The question is at which pressure the mean nearest-neighbour distance of MoSi2 (I4/mmm) reaches 2.5864 Å, within 0.0008 Å. Calculations with PBEsol in GPAW answer it. Values can be obtained at 0, 1.5, 3, 4.5 and 6 GPa, but not in between.

Starting at 3 GPa, the value is 2.5820 Å.

The next run uses 1.5 GPa and gives 2.5860 Å. This choice follows from the last result, which was too low, and from the fact that pressure usually brings the atoms closer together.

That is within the tolerance, so no further run is needed.